# Which strain along [010] under uniaxial stress gives the wanted transverse strain for MnFeNi (Cm)

The transverse strain of MnFeNi (Cm) should come to -0.191 %, within 0.030 %. I searched for the strain along [010] under uniaxial stress that does this, using PBE in VASP 6.6.1. We can only run it at -1.5, -0.75, +0.75 and +1.5 %.

I began with a run at +1.5 %. It came out at -0.284 %. We are too low at this point. It is known that a crystal that is stretched in one direction usually shrinks across it. That points to -0.75 %, which gives 0.130 %. A straight line through the last two runs reaches the target at about +0.99 %. The nearest available setting is +0.75 %. It gave -0.137 %. Neither +0.75 % nor +1.5 % is within the tolerance, though -0.191 % lies between their results. They are neighbours, so nothing is left to try. The nearer one is +0.75 %, at -0.137 %. A linear estimate gives about +1.03 %.